The aim of this search is to find the share of Ti replaced by Zr at which the mean nearest-neighbour distance of TiN (rock salt) reaches 2.2929 Å, within 0.0080 Å. The question is answered with PBE calculations in GPAW. Only the settings 0, 25, 50, 75 and 100 % are available for the runs.

The first calculation, at 25 %, gives 2.1780 Å. This is too low, and a single run does not show which way the setting should move, so a second run is made at 75 %. It gives 2.2598 Å. Drawing a straight line through the last two runs places the target near 95 %. The closest setting that can be used is 100 %, and there the result is 2.2925 Å. This result lies close enough to the target, so no further runs are needed.